**Finding a target formation energy in crystals of space group P3m1 that contain carbon**

Which of 14 crystals of space group P3m1 that contain carbon has a formation energy of 0.822 eV/atom, within 0.050 eV/atom? We calculate the formation energy one candidate at a time with PBE in SIESTA 5.4.2.

The table lists the volume per atom of each candidate from earlier calculations.

| candidate | volume per atom (Å³) |
|---|---|
| TaWCO | 12.865 |
| NbWCO | 12.907 |
| VWCO | 11.726 |
| HfSiSnC | 19.228 |
| TaWC | 13.304 |
| TiWC2 | 12.480 |
| Cr3Al2WC2 | 11.786 |
| Nb5MoC3N3 | 10.947 |
| SnGeSiC | 19.390 |
| TiCr3Al2C2 | 11.776 |
| Ge3Sn2Pb4C3 | 24.753 |
| CrMoC | 11.259 |
| ZrWC | 14.506 |
| HfTaNbC3 | 11.689 |

We use a trend from earlier results for crystals of space group P3m1 that contain carbon: where the volume per atom is larger, the formation energy is mostly higher.

For HfTaNbC3, the first candidate, the formation energy is −0.810 eV/atom. This is too low, so we pick a crystal with a larger volume per atom: SnGeSiC, at 19.390 Å³. It gives 0.419 eV/atom. That falls short. A larger volume per atom should help, so we take Ge3Sn2Pb4C3 with 24.753 Å³. It yields 0.836 eV/atom. That matches 0.822 eV/atom. The search ends after three runs.